## Searching among crystals of space group R-3 for a given minimum direct gap

Among 10 crystals of space group R-3, one is sought whose minimum direct gap equals 0.47 eV to within 0.10 eV. Candidates are calculated one by one with PBE+U in GPAW. The crystal structures were relaxed beforehand with PBEsol.

The table gives the known mean atomic mass for every candidate.

```
candidate  mean atomic mass (u)
MnCoO3                    32.37
Li2TaNbO6                 38.37
LiVF3                     22.98
LiTaF3                    48.98
Li2TaVO6                  34.18
Li2TaSbO6                 41.26
Li8PbO6                   23.91
Li8HfO6                   22.00
Cu2PtWO6                  60.20
Li2TaAsO6                 36.57
```

Previous results for crystals of space group R-3 relate the two properties. Those with a higher mean atomic mass mostly have a smaller minimum direct gap, and this directs the choice. For the first candidate, Li2TaAsO6, the calculated minimum direct gap is 3.36 eV. The value lies above the target. Next comes LiTaF3, which has a higher mean atomic mass, namely 48.98 u, and gives 0.40 eV. The search is complete. This crystal is the one that was looked for.